Finding the thickness of a film with (111) faces that gives Ni (fcc) a chosen density of states near the Fermi level

The question was at which thickness of a film with (111) faces the density of states near the Fermi level of Ni (fcc) reached 1.88 states/eV per atom, within 0.01 states/eV per atom. We answered it with LDA (VWN) calculations in FLEUR MaX-R8.1. We did not relax the structures here. That had been done earlier with PBE. We could run the calculations at 4.1, 6.1, 8.1 and 10.2 Å and at no other settings.

First we tried 8.1 Å. That gave 1.91 states/eV per atom. The value lay above the target. One run could not tell us which way to move. At 4.1 Å, we got 2.10 states/eV per atom. The last step went the wrong way. We crossed to the other side, to 10.2 Å. It gave 1.88 states/eV per atom. This lay within the tolerance of the target, so we stopped.

The runs were as follows, in order.

| thickness (Å) | DOS within 0.2 eV of the Fermi level (states/eV per atom) |
|---|---|
| 8.1 | 1.91 |
| 4.1 | 2.10 |
| 10.2 | 1.88 |